### Zr2CN (C2/m): share of Zr replaced by Hf required for a given volume per atom

This search determined the share of Zr replaced by Hf at which the volume per atom of Zr2CN (C2/m) equalled 12.26 Å³ within 0.03 Å³, using MACE-MPA-0 in MACE. Calculations could be carried out only at 0, 33.3, 66.7, 83.3 and 100 %.

The first run, at 100 %, gave 12.13 Å³. The first run, at an extreme setting, had fallen short of the target. With only one direction open, 66.7 % came next. Its result was 12.27 Å³. This was within the tolerance, and the search ended.